We are looking for a crystal among 13 films with (110) faces whose electron affinity is 3.1 eV, give or take 0.1 eV. Each candidate is calculated separately with HSE06 in VASP. Structure relaxation was done beforehand, using PBEsol.

We start from the band gap of each candidate, which earlier calculations provide. The table shows the values.

| candidate | crystal structure | film | band gap (eV) |
|---|---|---|---|
| CdO(110) | rock salt | 11.7 Å | 0.401 |
| MgO(110) | rock salt | 22.3 Å | 3.551 |
| TiSnS4(110) | Imma | 10.0 Å | 1.688 |
| GaAgTe2(110) | I-42d | 11.1 Å | 2.028 |
| GaAs(110) | zinc blende | 10.1 Å | 1.369 |
| ScAlN2(110) | P4/mmm | 8.6 Å | 2.518 |
| PbS(110) | rock salt | 12.5 Å | 1.601 |
| TiPtSn2Te8(110) | – | 11 Å, Ti at the surface | 0.856 |
| Ga2SbAs(110) | – | 9 Å, As at the surface | 1.248 |
| ZnTe(110) | zinc blende | 10.7 Å | 2.548 |
| Na2Mg2SbAs(110) | Pmma | 6.7 Å | 1.176 |
| LiH(110) | rock salt | 14.1 Å | 4.014 |
| Pb2SeS(110) | P4/mmm | 12.0 Å | 1.543 |

We can use a trend from earlier results here. For films with (110) faces, those with a larger band gap mostly have a smaller electron affinity. First we calculate GaAs(110) and get 4.0 eV. That is too high, so we move to a crystal with a larger band gap: GaAgTe2(110), at 2.028 eV. It gives 3.7 eV. A linear estimate from the last two results points to a band gap of roughly 3.346 eV. The closest candidate left is MgO(110), at 3.551 eV, which gives 2.2 eV. From a straight line through the last two results, the target should sit at a band gap of about 2.637 eV. ZnTe(110), with 2.548 eV, is the nearest remaining candidate and gives 3.1 eV. This is the crystal we were looking for, so the search stops here.